The aim was to find the biaxial strain in the (111) plane at which the density of AlP (zinc blende) came to 2.263 g/cm³, within 0.005 g/cm³. The runs used PBE in VASP. Only a fixed set of settings was available for the simulations: -1.6, -0.8, 0, +0.8 and +1.6 %.

The search began at 0 %, which gave 2.307 g/cm³.

The value so far was too high. Since stretching a crystal usually lowers its density, the next run used +1.6 %, which gave 2.253 g/cm³.

Since 0 % and +1.6 % bracketed the target, +0.8 % was tried next and gave 2.280 g/cm³.

The target of 2.263 g/cm³ lay between the results for +0.8 % and +1.6 %, two neighbouring settings, but neither came within the tolerance. The closer of the two was +1.6 %, at 2.253 g/cm³. A straight line between the two results reached the target at about +1.30 %.